Among 8 crystals of two elements, one with an elastic constant C33 of 328.42 GPa, within 7.00 GPa, was sought. Candidates were calculated one after another with SevenNet-l3i5 in SevenNet. The volume per atom of each candidate was known from earlier calculations and is listed below.

| candidate | structure | volume per atom (Å³) |
|---|---|---|
| Ti5Se4 | I4/m | 18.5 |
| Ge3Pb | P-4m2 | 28.3 |
| Ge3Sn | P-4m2 | 26.3 |
| Si7Ge5 | P3m1 | 21.7 |
| Ni2Pd | P-3m1 | 12.7 |
| NbV3 | P4/mmm | 14.8 |
| Si3Sn | P-4m2 | 24.0 |
| CuBr | wurtzite | 23.1 |

For crystals of two elements, earlier results indicated that the elastic constant C33 was mostly lower when the volume per atom was larger. Candidates were picked on that basis. For CuBr, the first candidate, the result was 68.00 GPa. The result lay below the target. The next candidate, Ni2Pd, had a smaller volume per atom (12.7 Å³) and gave 328.74 GPa. The match was found here, after two runs.